To identify which of 12 crystals of space group Immm reaches a volume per atom of 26.84 Å³ within 0.60 Å³, the volume per atom is calculated candidate by candidate with PBE+U as implemented in VASP. The table below lists the known mean atomic mass of each candidate.

```
candidate     mean atomic mass (u)
Gd6GaPt2                     155.9
Eu3Pd4Si2Ge2                  98.5
Fe2CoO3                       36.4
SrEu3Ta4O14                   67.8
BaSrV2O7                      39.9
SrCaMn4O8                     34.0
Sr2CrCu2O5                    43.4
GdZn2In4Cu6                   86.8
Eu3Zn4Si4                     75.4
Ba3Mn2O5                      60.2
Ba2GdZnHg10                  178.8
Gd3Ni4Si4                     74.4
```

Earlier results for crystals of space group Immm show that those with a higher mean atomic mass mostly have a larger volume per atom. This trend was used to guide the choice of candidates. The search is begun with Ba2GdZnHg10, giving 27.91 Å³. This result is too high, so a crystal with a lower mean atomic mass is taken next: Gd6GaPt2, with a mean atomic mass of 155.9 u. It gives 27.10 Å³. This crystal meets the target within the tolerance and is thus the one being looked for.